Finding the biaxial strain in the (0001) plane at which CdCl2 (R-3m) reaches a given volume per atom

We seek the biaxial strain in the (0001) plane at which CdCl2 (R-3m) has a volume per atom of 25.28 Å³, to within 0.04 Å³. The volume per atom is calculated with rev-vdW-DF2 using VASP. Consider only -1.5, -0.75, 0, +0.75 and +1.5 %, since runs at any other setting are not possible here.

A first calculation at 0 % gives 24.89 Å³. The value so far is too low. Since stretching a crystal usually gives it more volume, the next setting is +0.75 %. It gives 25.08 Å³. A straight line through the last two runs reaches the target at about +1.54 %. The nearest available setting is +1.5 %, which gives 25.26 Å³. Since this agrees with the target 25.28 Å³ within the tolerance, the search stops here.